Among 12 crystals that contain nitrogen, the workflow seeks one with a cohesive energy within 0.06 eV/atom of 4.27 eV/atom, calculating the cohesive energy with AFQMC in the unnamed code with VASP 6.6.1 for one candidate at a time. Before these calculations, each structure was relaxed with HSE06. The mean atomic mass is available for all candidates beforehand:

| candidate | mean atomic mass (u) |
|---|---|
| MgCN2 (R-3m) | 16 |
| AgTeCN (R3m) | 65 |
| MgGeN2 (R-3m) | 31 |
| MgZnC2N4 (P2/m) | 21 |
| BeGeN2 (I-42d) | 27 |
| BeCN2 (I-42d) | 12 |
| CdCN2 (R-3m) | 38 |
| HgCN2 (R-3m) | 60 |
| AsNO (I2_12_12_1) | 35 |
| BePbN2 (I-42d) | 61 |
| AgCSN (R3m) | 41 |
| PNO (I2_12_12_1) | 20 |

Within crystals that contain nitrogen, candidates with a higher mean atomic mass have mostly shown a lower cohesive energy in earlier results, which directs the selection.

1. First, CdCN2 is calculated. Its cohesive energy is 4.52 eV/atom.
2. The result lies above the target, so the search moves to a higher mean atomic mass. AgCSN, at 41 u, gives 4.30 eV/atom.

This crystal is the match, found after two runs.